The aim is to find which of 14 crystals that contain germanium has a formation energy of -2.2977 eV/atom, to within 0.0900 eV/atom. The formation energy is calculated for one candidate at a time with SevenNet-l3i5 in SevenNet 0.13.0. Earlier calculations give the following volume per atom for the candidates:

| candidate | structure | volume per atom (Å³) |
|---|---|---|
| ZnGeAs2 | I-42d | 23.569 |
| SiGe3Sn2 | Cm | 26.527 |
| ScTaSiGe | Pmc2_1 | 17.046 |
| GePb3Te2SeS | Pmm2 | 30.279 |
| TiVSi3Ge | C2 | 13.802 |
| LuTaGe2O6 | P4/mmm | 13.688 |
| Si7GeC8 | P3m1 | 10.713 |
| HgGeH6 | Fm-3m | 11.581 |
| HfSiGe2O8 | P2/m | 9.961 |
| Ge3SnO8 | Immm | 10.467 |
| Ge4Te2SeS | Pmm2 | 26.098 |
| NiIrSiGe | Pmn2_1 | 14.160 |
| Si6GeSn5 | P31m | 27.265 |
| ZrSiGe2O8 | Pmmm | 10.369 |

Earlier results for crystals that contain germanium show that those with a larger volume per atom mostly have a higher formation energy, which guides the choice of candidate. Si6GeSn5 is tried first and gives 0.1771 eV/atom. This is too high, so a crystal with a smaller volume per atom is tried next: HfSiGe2O8, whose volume per atom is 9.961 Å³. It gives -2.2689 eV/atom. This is the crystal being sought, so the search ends here.